**The pressure at which ScAl3 (Cu3Au type) attains a prescribed maximum zone-centre phonon frequency without LO shift**

This section seeks the pressure for which ScAl3 (Cu3Au type) attains a maximum zone-centre phonon frequency without LO shift of 389.1 cm⁻¹, allowing a deviation of 3.0 cm⁻¹. The maximum zone-centre phonon frequency without LO shift is calculated with PET-MAD-S 1.6 using UPET. Runs were possible at 0, 2.5, 5 and 10 GPa only, and the discussion below is confined to these settings.

Beginning at 0 GPa, the first run returns 335.7 cm⁻¹. With the initial run placed at the end of the range and its result lying below the target, every remaining candidate setting lies on a single side. Of these, 2.5 GPa is taken next, and it gives 353.6 cm⁻¹. The last step moved the value in the right direction but not far enough. The next calculation is therefore made further on, at 10 GPa, and gives 387.8 cm⁻¹. This is sufficiently close to the target value of 389.1 cm⁻¹, and the search ends here.